Goal: among 12 crystals that contain hafnium, find one with a mean nearest-neighbour distance of 1.891 Å, within 0.030 Å. Mean nearest-neighbour distance is calculated one candidate at a time with LDA in VASP 6.6.1. Mean atomic mass, already available, per candidate:

```
candidate,structure,mean atomic mass (u)
HfP,P6_3/mmc,104.7
HfTaSi4,F222,78.6
HfO2,P3_121,70.2
HfB,Cmcm,94.7
Cs2HfF6,P-3m1,62.0
HfS2,P2_1/c,80.9
HfNb2CN2,P3m1,67.4
HfGeO4,Pc,52.5
HfSi3O8,R3m,32.6
RbCaHfNbO6,F-43m,49.3
KHf2AlO6,Amm2,51.9
HfWO4,P2_1/c,71.1
```

Earlier results on crystals that contain hafnium show a trend: where mean atomic mass is higher, mean nearest-neighbour distance is mostly larger. Candidates are chosen with this in mind.

1. Starting with HfNb2CN2, the mean nearest-neighbour distance comes out as 2.200 Å.
2. Result too high. Next candidate RbCaHfNbO6, mean atomic mass 49.3 u, lower than before. Result 2.151 Å.
3. This is too high, so a crystal with a lower mean atomic mass comes next: HfSi3O8, whose mean atomic mass is 32.6 u. It gives 1.632 Å.

After three runs, the search stops here. The trend in the results and the search rule place the wanted mean atomic mass between 32.6 u and 49.3 u, and no untried crystal has a value there. The nearest was HfSi3O8's, at 1.632 Å.